The aim is to find which of 10 crystals of two elements has a bulk modulus of 238 GPa, within 8 GPa. The bulk modulus is calculated with vdW-DF in SIESTA, one candidate at a time.

Previous calculations supply the volume per atom of all candidates, as shown in the table below.

```
candidate	structure	volume per atom (Å³)
ZnO	zinc blende	12.9
OsS2	Pa-3	16.0
Mg2Si	antifluorite	22.2
LiAg	CsCl type	16.7
LiMg	P4/mmm	20.7
Co3Mo	Cu3Au type	11.9
Si3N4	P6_3/m	10.9
Si3N4	I-43d	10.0
ZnO	rock salt	10.5
ZnO	P4_2/mnm	13.4
```

Among crystals of two elements, a larger volume per atom has mostly gone together with a lower bulk modulus in earlier results, and the search uses this as a guide.

The first candidate is ZnO (zinc blende), and its bulk modulus comes out as 139 GPa. To raise the value toward the target, we move to a smaller volume per atom with Si3N4 (I-43d), whose volume per atom is 10.0 Å³. Its result is 234 GPa. The result falls within the tolerance, so this crystal is the one sought, found after two runs.